For Zr2Hf3W3C4 (P3m1), the biaxial strain in the (0001) plane is sought at which the volume per atom equals 14.51 Å³ to within 0.04 Å³. The runs were made in VASP with PBEsol. The choice of setting is confined to 0, +1.2, +2.4 and +3.6 %, as runs cannot be performed anywhere else.

A first run was made at +3.6 %, giving 15.23 Å³. The result so far is too high. Given that stretching a crystal usually gives it more volume, the appropriate next setting is +2.4 %, and the value obtained with it is 14.99 Å³. The linear estimate based on the last two runs is about 0.0 %. Since 0 % is the nearest available setting, it was chosen, giving 14.52 Å³. The result lies within the tolerance of the target, and no further runs are made. In total, three runs were required.